# MnCoNi6 (P4/mmm): finding the strain along [001] under uniaxial stress that gives the wanted uniaxial stress

At what strain along [001] under uniaxial stress does the uniaxial stress of MnCoNi6 (P4/mmm) reach 3.58 GPa, within 0.40 GPa? We answer this with MEAM calculations in LAMMPS. The calculations can be done at -3, -1.5, +1.5 and +3 %. No other settings are available.

Our first setting is −3 %. It gives −4.15 GPa. With the value too low, we look to what we know: more stretching needs more tensile stress. This points to −1.5 %, which gives −2.10 GPa. A straight line through the last two runs reaches the target at about +2.7 %. The nearest available setting is +3 %. It gives 4.41 GPa. The target is somewhere between the runs at −1.5 % and +3 %. We pick +1.5 % from that range. The result is 2.17 GPa. Here the search ends without a match. Between the neighbouring settings +1.5 % and +3 %, the results bracket 3.58 GPa. Neither is close enough. The closer one is +3 %, at 4.41 GPa. A straight-line estimate puts the target at roughly +2.4 %.